The question was at which strain along [001] under uniaxial stress the minimum direct gap of HfPtGe (half-Heusler) would reach 1.55 eV, within 0.01 eV. Calculations with r2SCAN in VASP were used to answer it. Only the settings 0, +0.8, +1.6 and +2.4 % were open to calculation.

The value obtained in the first run, at +1.6 %, was 1.50 eV. The value was too low. Since one run alone did not indicate the direction, a second one followed at +2.4 %, giving 1.44 eV. The last two runs, joined by a straight line, pointed to about +0.93 %. The next run was therefore made at +0.8 %, the nearest setting available, and gave 1.55 eV. This lay within the tolerance of the target, and the search ended there after three runs.